This memo describes a search among 13 crystals that contain copper for one with a minimum optical phonon frequency of 71 cm⁻¹, within 3 cm⁻¹. Candidates are calculated one by one with PET-OMat-S in UPET. The candidates and their bulk modulus, as obtained in earlier calculations, are listed in the table below.

```
candidate	bulk modulus (GPa)
Al2Cu2Te3S (C2)	56
Al6CuPt3Rh2 (Cmmm)	173
PrCu3C2 (P6/mmm)	144
GaCu2BiSe4 (I-4)	53
Al4Ni3Cu2Pt (P3m1)	138
NiCu2Ag3Sn2 (Amm2)	89
CrCuSn2O6 (R3)	147
HfTiCuP3 (Pmm2)	120
CuAgAu2Sn2 (Immm)	83
InCuAu2Sn2 (Immm)	74
Nb2CoCu (Pm)	181
CuAg4PdSn2 (Pm)	87
Co5Cu (P2/m)	180
```

Previous results for crystals that contain copper suggest that a higher bulk modulus is mostly accompanied by a higher minimum optical phonon frequency. The next candidate is chosen on this basis.

1. A first calculation, for CuAgAu2Sn2, gives 43 cm⁻¹.
2. The result lies below the target, so HfTiCuP3 is taken next because of its higher bulk modulus of 120 GPa. It gives 64 cm⁻¹.
3. Drawing a straight line through the two most recent results gives a bulk modulus of roughly 132 GPa. Among those left, Al4Ni3Cu2Pt (138 GPa) is nearest and yields 73 cm⁻¹.

This crystal meets the target of 71 cm⁻¹ within the tolerance and is the one sought.